Here the goal is a band gap of 2.51 eV, to within 0.09 eV, among 12 sheets that contain gallium. I did the calculations one by one with r2SCAN+D3(BJ) in the unnamed plane-wave code.

Here is the mean nearest-neighbour distance for each candidate, taken from earlier calculations:

\begin{tabular}{lrr}
\hline
candidate & form & mean nearest-neighbour distance (Å) \\
\hline
Ga2TeSe & 2 layers & 2.496 \\
GaInTe2 & 2 layers & 2.683 \\
GaTeCl & single layer & 2.325 \\
Ga4SeS5 & single layer & 2.252 \\
GaInTeSe & 2 layers & 2.633 \\
Ga2AsI & single layer & 2.528 \\
GaIn5Se6 & 2 layers & 2.593 \\
GaBiTe3 & single layer & 2.914 \\
GaInSe2 & single layer & 2.511 \\
GaS & 4 layers & 2.326 \\
GaIn2Se3 & 2 layers & 2.512 \\
AlGaTe2 & single layer & 2.572 \\
\hline
\end{tabular}

In earlier results for sheets that contain gallium, the ones with a larger mean nearest-neighbour distance mostly had a smaller band gap, which is what I used here.

I started with GaIn5Se6, which gives 1.51 eV. To bring the value up, GaS is chosen for its smaller mean nearest-neighbour distance (2.326 Å). Result: 2.09 eV. The value is too low, so Ga4SeS5 is tried next for its smaller mean nearest-neighbour distance of 2.252 Å. It gives 2.47 eV. This crystal is the one I was searching for.